## A worked example: screening crystals that contain yttrium by transverse speed of sound

We have 11 crystals that contain yttrium, and we want to find one with a transverse speed of sound of 3.07 km/s, within 0.07 km/s. The transverse speed of sound is calculated with PBEsol in VASP, one candidate at a time. For each candidate, the mean nearest-neighbour distance is already known from earlier calculations. The table that follows lists them.

| candidate | structure | mean nearest-neighbour distance (Å) |
|---|---|---|
| Y2AsPO8 | I-4m2 | 1.739 |
| YTaO4 | Cmmm | 2.022 |
| YGaInN3 | P3m1 | 2.269 |
| YFeNiSi2 | I-4m2 | 2.410 |
| NaLi2Y3S6 | C2/m | 2.703 |
| YPdBi | half-Heusler | 2.869 |
| Y3Cu2Au | P-3m1 | 2.941 |
| Y2O3 | R-3c | 2.223 |
| Cs2NaYCl6 | Fm-3m | 2.848 |
| LuYO3 | C2/m | 2.220 |
| YSb | zinc blende | 2.972 |

When we choose among the candidates, a pattern from earlier results helps. In crystals that contain yttrium, those with a larger mean nearest-neighbour distance mostly have a lower transverse speed of sound.

The first candidate is Y3Cu2Au. Its transverse speed of sound comes out as 2.17 km/s. Too low. So the next pick has a smaller mean nearest-neighbour distance. YFeNiSi2, with 2.410 Å, gives 4.02 km/s. Joining the last two results with a straight line points to a mean nearest-neighbour distance near 2.683 Å. We choose NaLi2Y3S6, whose mean nearest-neighbour distance of 2.703 Å is closest, and get 3.10 km/s. This matches the target of 3.07 km/s, so this crystal is the one we were looking for. The search took three runs.